Our goal: tune the biaxial strain in the (100) plane until the minimum direct gap of Ge5SnN8 (Pm) comes to 1.25 eV, to within 0.01 eV. Each run is a PBE calculation done in VASP 6.6.1. The list of possible settings is short: -1, -0.5, 0, +0.5 and +1 %. Nothing outside that list can be run.

We begin at 0 %, which gives 1.30 eV.

That is too high, and from one run we can't tell which way to go. So we try +0.5 % as well, which gives 1.26 eV. This result is close enough to the target of 1.25 eV, which ends the search.